Which of the 10 crystals that contain aluminium has an effective electron mass of 0.631 mₑ, to within 0.020 mₑ? Calculations with PBE+D3(BJ) in GPAW answer this, taking one candidate at a time. The geometries were taken from a prior relaxation with PBEsol. The band gap of each candidate is known from earlier calculations and is listed below.

```
candidate           band gap (eV)
AlGa2In3N6 (P31m)            0.61
Al2Ga3InP6 (P-4m2)           1.46
Al3GaBiSb3 (Pmm2)            0.49
Al2Ga2InSb5 (C2)             0.59
AlGaS3 (Cm)                  1.35
AlGa2As2P (P3m1)             1.15
Al2SbAs (Pmn2_1)             0.87
Al2In2SbAsP2 (Pm)            0.42
AlAsO4 (P3_221)              4.02
InAlN2 (P3m1)                1.00
```

In earlier results for crystals that contain aluminium, the effective electron mass mostly rises with the band gap: a larger band gap goes with a larger effective electron mass. The candidates are chosen accordingly.

The first run, on Al2In2SbAsP2, yields 0.092 mₑ.

The result falls short of the target. The next candidate has a larger band gap: AlAsO4 (4.02 eV), giving 0.618 mₑ.

This is the crystal sought. The search is complete after two runs.